At what strain along [0001] under uniaxial stress does the minimum optical phonon frequency of TiSiC2 (P3m1) reach 196.6 cm⁻¹, to within 0.7 cm⁻¹? We answer this with PBEsol calculations in VASP 6.6.1. Since calculations could be done at -2, -1, 0, +1 and +2 % only, the question must be answered among these values.

The search opens with a run at +2 %, which gives 192.9 cm⁻¹.

The first run used a setting at the end of the available range, and its result was too low. Only settings on one side therefore remain, and the next to try is 0 %, which gives 200.3 cm⁻¹.

The linear estimate from the last two runs is about +1.0 %. The nearest setting we can use is +1 %, giving 196.7 cm⁻¹.

This lies within the tolerance, so 196.6 cm⁻¹ counts as reached after three runs in total.